This section searches 8 crystals of two elements for one with a maximum zone-centre phonon frequency without LO shift of 297.5 cm⁻¹. A deviation of 8.0 cm⁻¹ is allowed. Each candidate is calculated separately with r2SCAN+rVV10 in VASP 6.6.1.

Earlier calculations give the volume per atom for every candidate. We collect them in the following table.

| candidate | structure | volume per atom (Å³) |
|---|---|---|
| Sb2Te3 | R-3m | 32.963 |
| In2S3 | R-3m | 22.430 |
| Sb2Se3 | R-3m | 27.165 |
| GaS | R-3m | 21.587 |
| InAs | wurtzite | 28.177 |
| TiS2 | CdI2 type | 19.244 |
| KI | rock salt | 43.127 |
| Sb2S3 | R-3m | 24.305 |

We use a trend to guide the search. For crystals of two elements, earlier results link a larger volume per atom to a lower maximum zone-centre phonon frequency without LO shift in most cases.

The first candidate is InAs. Its maximum zone-centre phonon frequency without LO shift comes out as 215.2 cm⁻¹. The result falls short of the target. The next crystal needs a smaller volume per atom. GaS fits this with 21.587 Å³. Its result is 368.7 cm⁻¹. I drew a straight line through the last two results. It meets the target at a volume per atom of roughly 24.644 Å³. Sb2S3 is nearest to this, with 24.305 Å³, and gives 293.1 cm⁻¹. This crystal meets the target. No further candidates need to be checked.